Finding a crystal with the right band gap among crystals that contain nitrogen

Among 9 crystals that contain nitrogen, we are looking for one with a band gap of 3.62 eV, within 0.10 eV. We compute the band gap for one crystal after another, using RPBE in GPAW. These calculations use structures that were relaxed with a different method, PBEsol.

We don't have to calculate the mean atomic mass. It is already known for all candidates:

| candidate | structure | mean atomic mass (u) |
|---|---|---|
| ScAl2B3N6 | P31m | 18 |
| YSc3AlInN6 | Cm | 37 |
| ScAl2In3N6 | P31m | 44 |
| ZrHf3C2N2 | Pm | 85 |
| HfTi3C2N2 | Pmm2 | 47 |
| Sc2GaN3 | P-3m1 | 34 |
| Nb4N5 | I4/m | 49 |
| In3AsPN | P3m1 | 77 |
| GaAlN2 | P3m1 | 31 |

For crystals that contain nitrogen, earlier results suggest that a higher mean atomic mass mostly goes with a smaller band gap. That tells us which candidate to try. Starting with HfTi3C2N2, the band gap is 0.00 eV. As the result falls short of the target, ScAl2B3N6, with a lower mean atomic mass of 18 u, is calculated next and gives 3.59 eV. That settles it: this is the crystal we were looking for, found after two runs.